The transverse strain of TiS (WC type) depends on the strain along [0001] under uniaxial stress. Runs with PBE in GPAW are used to find where it comes to -0.6 %, within 0.1 %. Runs can only be done at -2, -1, +1 and +2 %. Nothing in between is available.

Starting at +1 %, the calculation returns -0.3 %.

So far the result is too high. It is known that a crystal that is stretched in one direction usually shrinks across it. This points to +2 % as the next setting, and it gives -0.6 %.

That is close enough to the target of -0.6 %, so the search stops here after two runs.